The elastic constant C11 of CaMg2Bi2 (P-3m1) is to be brought to 82 GPa, with a tolerance of 1 GPa, by varying the pressure. All values are obtained from PET-OMAD-S calculations in UPET 0.3.1. Calculations can be carried out at the following settings only: 0, 1, 2 and 4 GPa.

The search is begun at 0 GPa, where 68 GPa is found.

The first run is made at an extreme setting and yields a value that is too low. The remaining settings all lie on one side of it, so 1 GPa is chosen next. The result is 78 GPa.

A further step in the same direction is needed. At 2 GPa, the calculation gives 84 GPa.

No setting meets the tolerance. The neighbouring settings 1 GPa and 2 GPa give results on either side of 82 GPa, and the nearer of them, from 2 GPa, is 84 GPa. Linear interpolation between the two places the target at about 1.7 GPa.

In the table that follows, the runs are reproduced in the sequence in which they were carried out.

| pressure (GPa) | C11 (GPa) |
|---|---|
| 0 | 68 |
| 1 | 78 |
| 2 | 84 |